The target was a work function of 4.70 eV, with a tolerance of 0.04 eV, and the candidates were 13 films that contain niobium. Each run used PBE in VASP and covered a single candidate. From earlier calculations, the mean nearest-neighbour distance was available for all candidates, as shown here.

\begin{tabular}{lrrr}
\hline
candidate & crystal structure & film & mean nearest-neighbour distance (Å) \\
\hline
TaNbCN(100) & Imm2 & 7.5 Å & 2.14 \\
Ta2NbSiC2(110) & I4mm & 8.7 Å & 2.20 \\
NbN(11-20) & WC type & 8.9 Å & 2.16 \\
TaNb3(110) & Fm-3m & 9.4 Å & 2.77 \\
TiTa3NbC5(010) & Imm2 & 8.9 Å & 2.14 \\
Nb2CN(11-20) & P3m1 & 8.2 Å & 2.01 \\
HfTaNbC3(110) & I4mm & 9.1 Å & 2.17 \\
NbAlCo2(110) & P4/mmm & 7.9 Å & 2.50 \\
NbRu3(111) & Cu3Au type & 11.2 Å & 2.67 \\
NbWMo(010) & Fmm2 & 6.8 Å & 2.73 \\
TaNbTeC(100) & Imm2 & 8.0 Å & 2.31 \\
NbW(010) & Cmmm & 9.1 Å & 2.74 \\
Ta3Nb2C5(11-20) & – & 8 Å, Nb at the surface & 2.16 \\
\hline
\end{tabular}

Earlier data on films that contain niobium showed a larger mean nearest-neighbour distance mostly paired with a larger work function. The next candidate was chosen with this in mind.

1. The first candidate was TaNbCN(100), whose work function came out as 4.19 eV.
2. The value lay below the target, so the search moved to a larger mean nearest-neighbour distance. For NbAlCo2(110), with 2.50 Å, the calculation gave 4.44 eV.
3. Since the value was below the target, the search moved to a larger mean nearest-neighbour distance with NbRu3(111), at 2.67 Å, which gave 4.64 eV.
4. From the last two results, a linear estimate gave a mean nearest-neighbour distance of about 2.72 Å. Of those not yet calculated, NbWMo(010) was nearest at 2.73 Å. It gave 4.69 eV.

This crystal fell within the tolerance, so the search was complete after four runs.